At which thickness of a film with (11-20) faces does Ti2O (CdI2 type) reach a density of states near the Fermi level of 0.79 states/eV per atom, within 0.01 states/eV per atom? This is determined by calculations with PBE in VASP. The permitted settings are 4.5, 6, 7.4 and 8.9 Å. No other values can be requested.

Run 1: 6 Å, result 1.05 states/eV per atom. Above target, direction unknown. Next run at 8.9 Å: 0.80 states/eV per atom. This is within the tolerance, and the search ends.